Using VASP at the r2SCAN+D3(BJ) level, I search 10 crystals that contain selenium for a band gap of 0.726 eV, with a tolerance of 0.060 eV, calculating one candidate at a time. Before these calculations, I relaxed the crystal structures with a different method, PBE+D3(BJ). I use the known mean atomic mass of the candidates, given below, to guide the search.

```
candidate          mean atomic mass (u)
Bi6TeSe5 (P3m1)                   148.0
P2Se3 (P2_1/c)                     59.8
GeSnSe2S2 (P2/m)                   68.9
In4Se3S (P3m1)                     91.0
BiSe (rock salt)                  144.0
Sb2Te2Se (R-3m)                   115.5
Sn4Se5S3 (Pm)                      80.5
InSe (P-6m2)                       96.9
SbSeI (Pnma)                      109.2
Al2In2Se3S (P3m1)                  69.1
```

Among crystals that contain selenium, a higher mean atomic mass has mostly gone with a smaller band gap in earlier results, and I rely on this to choose among the candidates.

A first calculation for Al2In2Se3S yields 1.329 eV. The result exceeds the target. I therefore choose InSe, whose mean atomic mass is higher at 96.9 u, and obtain 0.735 eV. The value agrees with 0.726 eV within the tolerance, so this crystal is the answer to the search.